Finding the share of P replaced by Sb at which B2PN (P3m1) reaches a target lattice parameter c

Which share of P replaced by Sb gives B2PN (P3m1) a lattice parameter c of 5.44 Å? We accept results within 0.03 Å. The calculations use UPET with PET-OMAD-S. We can only run the calculation at 0, 33.3, 66.7 and 100 %. No other settings are available.

Our first calculation is at 0 %. It yields 4.88 Å. We started at an extreme setting. The value there is too low. This leaves settings on one side only. Next comes 66.7 %, with a result of 5.23 Å. The last step went the right way, but not far enough. So we go on to 100 %. It gives 5.43 Å. It is within the tolerance. So three runs were enough to reach the target.

The next table gives every run from this text, from first to last.

```
share replaced (%)	c (Å)
0	4.88
66.7	5.23
100	5.43
```